The search concerns NbVS4 (Cmmm): which pressure gives a mean nearest-neighbour distance of 2.317 Å, within 0.002 Å? It is carried out with PBEsol in VASP 6.6.1. Calculations are possible at 0, 2, 4 and 8 GPa and at no other setting.

At 0 GPa, the first result is 2.331 Å. The value so far is too high. Since pressure usually brings the atoms closer together, 2 GPa was run next. It gave 2.318 Å. The target is reached within the tolerance, and the search is stopped.